**Selection from films that contain thorium by surface energy**

Calculations with PET-OMat-S in UPET were used to find, among 15 films that contain thorium, one whose surface energy is 1.289 J/m², within 0.030 J/m². One candidate was calculated at a time.

Earlier calculations have already provided the mean nearest-neighbour distance of every candidate. These values are listed here:

| candidate | crystal structure | film | mean nearest-neighbour distance (Å) |
|---|---|---|---|
| ThSbTe(100) | P4/nmm | 4.4 Å | 3.1713 |
| ThHg2(11-20) | P6_3/mmc | 4.8 Å | 3.2551 |
| Th3Ge2(101) | P4/mbm | 7.3 Å | 2.9247 |
| ThN(001) | rock salt | 15.4 Å | 2.4970 |
| ThBi2(100) | P4/nmm | 9.0 Å | 3.2186 |
| Th2CoN3(100) | Immm | 7.0 Å | 2.0910 |
| ThAu2Si2(100) | I4/mmm | 6.5 Å | 2.6111 |
| ThNi(100) | Pnma | 13.9 Å | 2.7468 |
| ThSiO4(110) | I4_1/amd | 7.6 Å | 1.7697 |
| ThOs2Si2(100) | I4/mmm | 4.2 Å | 2.5200 |
| ThAg2(11-20) | P6/mmm | 9.6 Å | 2.9578 |
| ThPd2Si2(100) | I4/mmm | 4.2 Å | 2.5381 |
| ThGaRh(10-10) | P-62m | 6.1 Å | 2.7067 |
| Th3Na(111) | Cu3Au type | 11.4 Å | 3.4468 |
| ThPdSn(110) | half-Heusler | 7.1 Å | 2.8493 |

The candidates were chosen with the help of earlier results for films that contain thorium, in which a larger mean nearest-neighbour distance mostly goes together with a lower surface energy.

The first calculation was done for ThOs2Si2(100) and gave a surface energy of 2.144 J/m².

The result exceeded the target, and Th3Na(111), whose mean nearest-neighbour distance was 3.4468 Å, was chosen for its larger mean nearest-neighbour distance. It gave 0.762 J/m².

A straight line through the last two results puts the target at a mean nearest-neighbour distance of about 3.0934 Å. Of the candidates left, ThSbTe(100) comes nearest (3.1713 Å), and it gave 0.605 J/m².

The rule of thumb did not hold for ThSbTe(100): its result lies further from the target. So more than the mean nearest-neighbour distance counts, and further candidates were calculated. To bring the result up, ThPd2Si2(100) was taken next, as its mean nearest-neighbour distance of 2.5381 Å is smaller. It gave 1.492 J/m².

The last two results, joined by a straight line, reach the target at a mean nearest-neighbour distance of about 2.6830 Å. The candidate nearest to this, ThGaRh(10-10) (2.7067 Å), gave 1.269 J/m².

This agrees with the target of 1.289 J/m² within the tolerance, and the search was concluded with this crystal. In total, five runs were made.